Our question concerns Na3P (P6_3/mmc): for which biaxial strain in the (0001) plane is its minimum direct gap equal to 1.19 eV, within a tolerance of 0.01 eV? We answer it by calculation, using GPAW with HSE06@PBE. Before these calculations were made, the structures were relaxed with PBEsol. The available settings are limited to -2, -1, 0, +1 and +2 %, and the answer must be sought among these.

Our starting point is 0 %, which gives 1.15 eV. The result falls short of the target. With only one point, the right direction is unknown, so a second calculation follows at −2 %. It gives 1.22 eV. Assuming a straight line through the two most recent points, we expect the target at about −1.1 %. The run at −1 %, the nearest available setting, gives 1.19 eV. The result meets the target of 1.19 eV within the tolerance, and no further runs are needed.

The table below lists all the runs described above, in the order in which they were carried out.

```
strain (%)  minimum direct gap (eV)
0                              1.15
−2                             1.22
−1                             1.19
```